# Screening films with (010) faces that contain phosphorus by electron affinity

Among 8 films with (010) faces that contain phosphorus, we look for one with an electron affinity of 4.557 eV, within 0.040 eV. The electron affinity is calculated for one candidate at a time with PBEsol in GPAW. The atomic positions and cell shapes come from an earlier relaxation with PBE, a different method from the one used for the values themselves. Earlier calculations already provide the band gap of each candidate, as listed below.

```
candidate       crystal structure    film  band gap (eV)
Al2AsP(010)                    Cm  17.9 Å          0.980
AlGa2InP4(010)                 Cm   5.9 Å          1.125
AlGaInP3(010)                Imm2   8.0 Å          1.206
AlGa2As2P(010)               Imm2   4.0 Å          1.781
Al2GaInP4(010)                 Cm   7.9 Å          1.400
Al2GaAsP2(010)               Imm2  17.8 Å          0.927
Ga3Sb2P(010)                 Imm2  12.7 Å          0.222
AlGa3AsP3(010)                 Cm   3.9 Å          1.938
```

Among films with (010) faces that contain phosphorus, a larger band gap has mostly gone together with a smaller electron affinity in earlier results, and the search makes use of this.

1. The calculation for AlGa3AsP3(010), the first candidate, gives 3.635 eV.
2. The last result lies below the target, which calls for a smaller band gap. The candidate Al2AsP(010), at 0.980 eV, yields 4.533 eV.

The target of 4.557 eV has now been reached closely enough, and this crystal ends the search after two runs.